### Adjusting the biaxial strain in the (0001) plane until SiPbN2 (P3m1) has the required minimum direct gap

The question is which biaxial strain in the (0001) plane gives SiPbN2 (P3m1) a minimum direct gap of 1.21 eV, to within 0.01 eV. I answered it with PBE+D3(BJ) calculations in Quantum ESPRESSO 7.5. Runs are only available at -1, -0.5, 0, +0.5 and +1 %.

At 0 % the result is 1.28 eV. That is too high, and one run doesn't tell which way to go, so I tried +1 %: 1.33 eV. The last two runs, joined by a straight line, put the target near −1.40 %. The closest available, −1 %, gives 1.22 eV. This is within the tolerance, and the search is done.